Among 8 crystals that contain germanium, we look for a density of 4.8 g/cm³, give or take 0.2 g/cm³. The candidates are calculated one after another using PET-OMAD-S in UPET.

We already have the mean atomic mass for all candidates, as listed below.

| candidate | mean atomic mass (u) |
|---|---|
| GeSn (zinc blende) | 95.67 |
| Ge3N4 (P31c) | 39.13 |
| Pt2Ru2Si3Ge (Pm) | 93.65 |
| GeSeS (Cc) | 61.22 |
| Ca3LaGe8 (P-4m2) | 70.02 |
| MgSc2GeO6 (P2_1/c) | 28.28 |
| W2MoSi4Ge2 (C2/m) | 80.14 |
| NbWSi3Ge (Amm2) | 72.27 |

Earlier results give us a hint for crystals that contain germanium. Those whose mean atomic mass is higher mostly have a density that is higher, so we pick candidates with that in mind.

The search begins with GeSn, which gives 5.6 g/cm³.

That is too high, so the next candidate should have a lower mean atomic mass: Pt2Ru2Si3Ge, with 93.65 u. It gives 10.9 g/cm³.

This time the rule of thumb fails: Pt2Ru2Si3Ge takes us further from the target, which shows that the mean atomic mass alone does not decide the outcome. We continue. Since the result is above the target, we pick a crystal with a lower mean atomic mass, namely MgSc2GeO6 (28.28 u). It gives 4.7 g/cm³.

That matches the target of 4.8 g/cm³, so this is the crystal we were looking for, found after three runs.